This section looks for a transverse speed of sound of 2.52 km/s among 11 crystals of four elements, with a tolerance of 0.07 km/s. Calculations use MACE-MPA-0 in MACE and are done one by one.

Earlier calculations give the mean nearest-neighbour distance for each candidate. These values are listed below.

| candidate | mean nearest-neighbour distance (Å) |
|---|---|
| Ga4SbAsP2 (Cm) | 2.429 |
| Mg3Cd3SeS5 (P31m) | 2.516 |
| AlGaIn2O6 (Pm) | 1.971 |
| La2ScInO6 (P2_1/c) | 2.178 |
| GaIn2AsP2 (Imm2) | 2.475 |
| Hf4Cu3SnO12 (Im-3) | 2.065 |
| AlGa5In2As8 (Cm) | 2.502 |
| Zr4HfCN4 (R3m) | 2.285 |
| BaCaLi2H6 (Fm-3m) | 2.088 |
| Ba2AlOsO6 (Fm-3m) | 2.154 |
| TaNbCo5Ru (Pmm2) | 2.589 |

For crystals of four elements, a larger mean nearest-neighbour distance mostly goes with a lower transverse speed of sound. The choice of candidate follows this.

The first candidate is La2ScInO6. Its transverse speed of sound comes out at 3.25 km/s. To bring the value down, a crystal with a larger mean nearest-neighbour distance is chosen. This is Ga4SbAsP2 (2.429 Å), which gives 2.62 km/s. A straight line through the last two results puts the target at a mean nearest-neighbour distance of about 2.469 Å. Of those left, GaIn2AsP2 is nearest, with 2.475 Å. It gives 2.50 km/s. This is the crystal sought. The search ends after three runs.